We looked among 13 crystals of space group R-3 for one whose minimum direct gap came to 1.75 eV, within 0.10 eV, calculating one candidate after another with PBE in Quantum ESPRESSO 7.5. The structures used here had first been relaxed with PBEsol. Each candidate's mean atomic mass was already available and is listed below.

| candidate | mean atomic mass (u) |
|---|---|
| LiBrF6 | 25.10 |
| Li8HfO6 | 22.00 |
| SnPbBi2O6 | 83.99 |
| Cu3BiS3 | 70.83 |
| KNbO3 | 36.00 |
| YCu3Se3 | 73.78 |
| KBrF6 | 29.12 |
| Li8PbO6 | 23.91 |
| La2SnPbO6 | 69.97 |
| IClO | 59.45 |
| AlCoO3 | 26.78 |
| ZrMnO3 | 38.83 |
| Ba2LaTaO6 | 69.05 |

Previous calculations on crystals of space group R-3 had shown a tendency for the minimum direct gap to be smaller when the mean atomic mass was higher. That tendency guided which candidate came next.

La2SnPbO6 was calculated first. Its minimum direct gap came to 2.94 eV. Since the value was above the target, SnPbBi2O6 was tried next, with a higher mean atomic mass of 83.99 u. The result was 1.74 eV. This was the crystal in question, since its value lay within the tolerance of the target.